# Finding the biaxial strain in its plane that gives GeSb2Se4 (single layer) a chosen film height

This part searches for a value of the biaxial strain in its plane that brings the film height of GeSb2Se4 (single layer) to 10.602 Å. Results within 0.020 Å count as a match. The method is rev-vdW-DF2, and the program is VASP. Runs are possible only at the following settings: -1.6, -0.8, 0, +0.8 and +1.6 %.

A first run is made at 0 %. It gives 10.529 Å. The result is below the target. With only one run, the direction is not yet known. A second run at -0.8 % gives 10.605 Å. The target of 10.602 Å is met within the tolerance. The search took two runs. Interpolation between the runs suggests that 10.602 Å is reached exactly at about -0.768 %.